# Finding a crystal with a set longitudinal speed of sound among crystals of space group R3m

Here the question was which of 9 crystals of space group R3m reaches a longitudinal speed of sound of 4.22 km/s, to within 0.10 km/s. The candidates were done one after another with MACE-MPA-0 in MACE 0.3.16.

What we did know from the start is the mean atomic mass of each crystal:

| candidate | mean atomic mass (u) |
|---|---|
| Al4SbAsP2 | 45.82 |
| Si6SnC | 37.40 |
| Ga7As3P4 | 59.77 |
| Hf2Ti2N3 | 70.68 |
| Ga3In2N5 | 50.88 |
| SrEuTeSe | 111.54 |
| Sc2ZnO4 | 31.33 |
| Al4InSb5 | 83.15 |
| GdAgS2 | 82.31 |

Earlier results for crystals of space group R3m show that those with a higher mean atomic mass mostly have a lower longitudinal speed of sound. That gives a sensible way to choose which candidate to try. The search begins with SrEuTeSe. Its longitudinal speed of sound is 3.61 km/s. The value is too low. Going to a lower mean atomic mass leads to Al4InSb5 at 83.15 u, which gives 4.22 km/s. That is close enough to 4.22 km/s, so the search stops with this crystal.